## Selecting crystals that contain zinc by their minimum direct gap

Calculations with mBJ in VASP 6.6.1 were used to find which of 14 crystals that contain zinc has a minimum direct gap of 1.535 eV, within 0.200 eV. We calculated one candidate at a time. The calculations used structures that had previously been relaxed with r2SCAN. The table below gives the known mean atomic mass for each candidate.

```
candidate                  mean atomic mass (u)
Zn3HgSe2S2 (Cm)                           77.35
Zn2BeS3 (R3m)                             39.33
Mg2Zn5O7 (R3m)                            34.82
K2Zn6O7 (P4_2/mnm)                        38.83
Zn2AlGa3O8 (R-3m)                         35.35
ZnAgF3 (cubic perovskite)                 46.05
Zn4SiGeO8 (P3m1)                          35.02
Zn6Te5O (P31m)                            87.19
CsZnAs3O6 (R3)                            47.19
Mg2Zn3O5 (Imm2)                           32.47
Sr2ZnN2 (I4/mmm)                          53.73
Mg2ZnCd3O6 (P2/m)                         45.60
RbZnF3 (cubic perovskite)                 41.57
ZnAu2GeS4 (I-42m)                         82.52
```

Among crystals that contain zinc, a higher mean atomic mass mostly goes with a smaller minimum direct gap, according to earlier results. We use this to guide the search.

ZnAgF3 was calculated first and gave a minimum direct gap of 4.676 eV.

To lower the result, the next candidate needed a higher mean atomic mass. Zn3HgSe2S2, with 77.35 u, gave 1.627 eV.

It is therefore the crystal that was looked for. The search required two runs.